## Matching a target density of states near the Fermi level within crystals of two elements

Among 8 crystals of two elements, one with a density of states near the Fermi level of 0.85 states/eV per atom is sought. The tolerance is 0.02 states/eV per atom. Calculations use rSCAN in GPAW and cover one candidate per run. The crystal structures had been relaxed with rev-vdW-DF2 before these calculations.

The mean atomic mass is available for all candidates. The table shows it.

| candidate | mean atomic mass (u) |
|---|---|
| FeCl2 (CdI2 type) | 42 |
| Ga4P (P-43m) | 62 |
| FeTe (NiAs type) | 92 |
| FeTe (P4/nmm) | 92 |
| FeI2 (CdI2 type) | 103 |
| FeBr2 (CdI2 type) | 72 |
| FeTe (rock salt) | 92 |
| Ga4As (P-43m) | 71 |

The choice of candidates relies on earlier results for crystals of two elements. There, the density of states near the Fermi level mostly rises with the mean atomic mass. Those with a higher mean atomic mass mostly have a higher density of states near the Fermi level.

The first calculation is for FeTe (P4/nmm). The result is 0.55 states/eV per atom. Since the value is too low, FeI2 follows. Its mean atomic mass of 103 u is higher. The calculation gives 0.86 states/eV per atom. This crystal is the one sought. The search ends after two runs.